For NbMo3Se8 (Pmm2), find the strain along [001] under uniaxial stress that gives a uniaxial stress of -4.8 GPa, to within 0.5 GPa. You compute each setting with r2SCAN+D3(BJ) in VASP 6.6.1. You can run the calculation only at -3, -1.5, +1.5 and +3 %.

The first run, at +1.5 %, gives 2.4 GPa.
So far the result is too high. We know that more stretching needs more tensile stress. This tells us which side to search, and the next run uses -3 %, which gives -5.1 GPa.
That meets the target within the tolerance. The search ends here, after two runs.